The question is simple to state: what biaxial strain in the (0001) plane gives Sc4InN5 (R-3m) a strain normal to the plane of -0.56 %, to within 0.10 %? Calculations with LDA in VASP provide the answer. The settings at which I am able to carry out runs are -2, -1, +1 and +2 %.

I start with a run at -1 % and obtain 0.54 %.

My result is too high at this point. Since a crystal that is stretched in a plane usually gets thinner across it, the next setting should be +1 %. It gives -0.52 %.

This result lies within the tolerance of the target value, so no further run is needed.